# Tuning the mean nearest-neighbour distance of AlGaAsN (P3m1) by biaxial strain in the (0001) plane

To find the biaxial strain in the (0001) plane at which AlGaAsN (P3m1) had a mean nearest-neighbour distance of 2.0569 Å, within 0.0007 Å, a series of PET-MAD-S 1.6 calculations was run in UPET 0.3.1. The calculations were restricted to the settings -2.4, -1.6, -0.8 and 0 %, and no other values were accessible.

At -0.8 %, the first run gave 2.0524 Å.

Because stretching a crystal usually moves its atoms apart, and the value obtained so far was too low, the appropriate next setting was 0 %. It gave 2.0572 Å.

Since this fell within the tolerance, the search stopped after two runs.